Search over pressure for a target elastic constant C11 of ZnTe (zinc blende)

Target: an elastic constant C11 of 73.87 GPa (within 1.00 GPa) for ZnTe (zinc blende). The pressure is varied and each setting is calculated with PET-OMAD-S in UPET. The answer is limited to the computed settings, which are 0, 1.5, 3 and 4.5 GPa.

The first run, at 0 GPa, gives 69.01 GPa. Because the first run, at the end of the range, gave too low a value, all remaining candidates lie on one side. The next is 3 GPa, with a result of 82.22 GPa. A linear estimate through the last two points gives about 1.1 GPa, so the next run is at 1.5 GPa. It yields 74.18 GPa. The result meets the target of 73.87 GPa within the tolerance. The search is complete.

In the following table, the runs are listed in the order in which they were carried out.

```
pressure (GPa)  C11 (GPa)
0                   69.01
3                   82.22
1.5                 74.18
```